The aim is to identify, among 8 crystals that contain barium, one with a volume per atom of 14.810 Å³ within 0.500 Å³. The candidates are calculated one after the other with PBE in Quantum ESPRESSO.

For all candidates the mean atomic mass is known in advance. The values are given in the following table.

```
candidate   structure  mean atomic mass (u)
BaSn2PbS4        C2/m                 88.77
Ba3PbS2O10         Cm                 52.71
BaSrZrNbO6       P4mm                 50.51
BaAgRhAs2       I-4m2                 99.59
BaCaYAsO6       F-43m                 43.72
BaTi2SnO6        I4mm                 44.78
Ba3SrPb4           Cm                166.05
Ba2Bi2O5       P2_1/c                 85.85
```

The choice is guided by a trend seen in earlier results for crystals that contain barium: among them, a higher mean atomic mass mostly goes with a larger volume per atom.

As the first candidate, Ba2Bi2O5 is taken. Its volume per atom comes out as 19.831 Å³. To lower the result, a crystal with a lower mean atomic mass is required, and Ba3PbS2O10, with 52.71 u, is selected. It gives 18.260 Å³. The value is too high. The next candidate is therefore BaCaYAsO6, whose mean atomic mass is lower, at 43.72 u, and for which 13.625 Å³ is obtained. A linear estimate from the last two results puts the target at a mean atomic mass of about 46.02 u. The closest remaining candidate is BaTi2SnO6 (44.78 u), for which 14.765 Å³ is obtained. This crystal is therefore the one that was sought, and the search ends.